# Finding the strain along [110] under uniaxial stress that gives MgS (rock salt) the volume per atom we want

For MgS (rock salt), we look for the strain along [110] under uniaxial stress that brings the volume per atom to 17.65 Å³, within 0.03 Å³. Each run uses r2SCAN in VASP. We can only run calculations at -3, -1.5, 0, +1.5 and +3 %, so those are the settings we have to work with.

The first run, at -3 %, gives 17.20 Å³.

Right now we are too low. Here the physics helps: stretching a crystal usually gives it more volume. That points us to 0 %, which gives 17.51 Å³.

The linear estimate from the last two runs puts the target at about +1.4 %. So we go to +1.5 %, the nearest setting we have, which gives 17.66 Å³.

That falls inside the tolerance around the target, and we are done after three runs.